## Controlling the lattice parameter a of TiCu4S4 (I-42m) through the pressure

The question addressed here was at which pressure the lattice parameter a of TiCu4S4 (I-42m) would equal 5.2164 Å to within 0.0100 Å. It was answered with PBEsol calculations in ABINIT. The grid of settings comprised 0, 5, 10 and 20 GPa only.

Starting at 0 GPa, we obtained 5.3555 Å. Because pressure usually shortens the lattice parameters, and the result up to that point was too high, 5 GPa was chosen next. It gave 5.2760 Å. A straight line through the last two runs reached the target at about 8.7 GPa. The nearest available setting was 10 GPa, which gave 5.2137 Å. With this result inside the tolerance, the search ended.

The table below lists the complete set of runs, ordered as they were carried out.

```
pressure (GPa)   a (Å)
0               5.3555
5               5.2760
10              5.2137
```